We set out to find which biaxial strain in the (001) plane gives Ti3Al2Co2 (C2/m) a strain normal to the plane of 2.1 %, within 0.2 %, by calculating with PBEsol in Quantum ESPRESSO. The calculations can only be run at a fixed set of settings, however: -1.5, -0.75, +0.75 and +1.5 %.

The first run, at -0.75 %, gives 0.9 %. So far the value is too low. Since a crystal that is stretched in a plane usually gets thinner across it, the next setting to try is -1.5 %, which gives 2.0 %. That is within the tolerance, so the search stops here.